How the biaxial strain in the (0001) plane controls the volume per atom of LuB2 (P6/mmm)

We want the biaxial strain in the (0001) plane at which LuB2 (P6/mmm) has a volume per atom of 10.67 Å³, give or take 0.01 Å³. To find it we run PBEsol calculations with VASP. Keep in mind, though, that runs are possible at -1.5, -1, -0.5 and 0 % and nowhere in between.

First we try 0 %. That gives 10.91 Å³. The value so far is too high, and since stretching a crystal usually gives it more volume, the next setting to try is -1 %, which gives 10.75 Å³. Drawing a straight line through the last two points puts the target near -1.50 %, so we go to -1.5 %, the closest available setting, and get 10.67 Å³. That result is within the tolerance, and the search ends.